Goal: find the biaxial strain in the (0001) plane at which the minimum optical phonon frequency of CaGaSiH (P3m1) reaches 166.4 cm⁻¹, within 1.0 cm⁻¹. Calculations with PBEsol in Quantum ESPRESSO are used to answer this. Only -3, -1.5, 0, +1.5 and +3 % are available as settings for the runs.

The search starts at 0 %, which gives 161.0 cm⁻¹. Below target so far. To find out which way to go, the next run is at +3 % and gives 149.0 cm⁻¹. Drawing a straight line through the two latest results puts the target at about −1.4 %, so −1.5 % is used as the nearest available setting. Result: 165.8 cm⁻¹. That is within tolerance, so the search stops here.